This section describes how I searched 13 crystals of three elements for a density of states near the Fermi level of 0.553 states/eV per atom (within 0.040 states/eV per atom), computing the density of states near the Fermi level for each candidate in turn with LDA+SOC in FLEUR MaX-R8.1. Prior to these calculations, the crystal structures were relaxed with PBEsol.

For all candidates, the mean atomic mass is known beforehand. The values are listed below.

| candidate | structure | mean atomic mass (u) |
|---|---|---|
| NiPt2Si6 | Immm | 69 |
| AlCuAg | P3m1 | 66 |
| YFe2Si2 | I4/mmm | 51 |
| ZrHfN2 | P6_3/mmc | 74 |
| LaAlGe | P-6m2 | 80 |
| NaAlGe | P4/nmm | 41 |
| Al2NiCu | P4/mmm | 44 |
| SrAlGe | P-6m2 | 62 |
| LiInO | P4/mmm | 46 |
| HfTaN2 | P-3m1 | 97 |
| GaInAs2 | P4/mmm | 84 |
| TaAgRu2 | Heusler | 123 |
| La3YN | Pm-3m | 104 |

I picked the next candidate using a trend seen in earlier results for crystals of three elements, where those with a higher mean atomic mass mostly also have a higher density of states near the Fermi level.

The density of states near the Fermi level of GaInAs2, the first candidate, is 0.385 states/eV per atom. Since the result falls short of the target, the next candidate has a higher mean atomic mass. I took La3YN (104 u) and obtained 1.037 states/eV per atom. A linear estimate from the last two points gives a mean atomic mass of about 89 u, so I chose HfTaN2, whose mean atomic mass of 97 u is the nearest among the remaining candidates. This gives 0.423 states/eV per atom. The closest value I obtained was 0.423 states/eV per atom, for HfTaN2. Taken together with the rule used to guide the search, the results so far place the mean atomic mass of the wanted crystal between 97 u and 104 u. Because none of the remaining untried candidates lies in that window, the search ends here without a match.